Our task is to find, among 9 crystals of two elements, a crystal whose density is 10.062 g/cm³, within 0.200 g/cm³. We use PBEsol in VASP 6.6.1 and calculate one candidate after another. For every candidate, the mean atomic mass is known in advance:

```
candidate  structure  mean atomic mass (u)
In2Co           C2/c                  96.2
Co2O3           Ia-3                  33.2
NiRu3           Pmmm                  90.5
RuW             R-3m                 142.5
NiCu2           Cmcm                  61.9
In4Cu         I4_1/a                 104.6
Fe4Pt         I4/mmm                  83.7
ScN        rock salt                  29.5
Fe4Co           I4/m                  56.5
```

Earlier results tell us something useful about crystals of two elements: when the mean atomic mass is higher, the density is mostly higher as well. This guides which candidate we pick.

1. First we calculate Fe4Pt and get a density of 11.464 g/cm³.
2. Since the result is too high, the next candidate should have a lower mean atomic mass. We take Fe4Co (56.5 u) and get 8.527 g/cm³.
3. If we draw a straight line through the last two results, the target falls at a mean atomic mass of about 70.7 u. The closest remaining candidate is NiCu2 (61.9 u), which gives 9.366 g/cm³.

This search ends without finding the crystal we wanted. According to the results so far and the rule we used to choose candidates, its mean atomic mass should lie between 61.9 u and 83.7 u. None of the untried candidates has a mean atomic mass in that range. Over all three runs, the closest result was the one for NiCu2, at 9.366 g/cm³.